**The minimum direct gap of AlB2PN2 (I-4m2) as a function of strain along [100] under uniaxial stress**

For AlB2PN2 (I-4m2), we seek the strain along [100] under uniaxial stress at which the minimum direct gap comes to 0.731 eV within 0.030 eV, using PBEsol calculations in VASP 6.6.1. Calculations are available only at -3.6, -2.4, -1.2 and 0 %, so the answer must be chosen from these settings.

In the first run, at 0 %, the value obtained is 1.101 eV. The opening run, at the outermost setting, returned a value that is too high. The remaining candidates all lie on one side of it, so -2.4 % follows, with a result of 0.842 eV. A linear estimate from the last two results puts the target at about -3.4 %, so the run is made at -3.6 %, the closest setting available, and gives 0.670 eV. Between the neighbouring settings -3.6 % and -2.4 % the result crosses 0.731 eV, but no available setting lands within the tolerance. The closest is -3.6 %, at 0.670 eV. A linear estimate puts the crossing at about -3.2 %.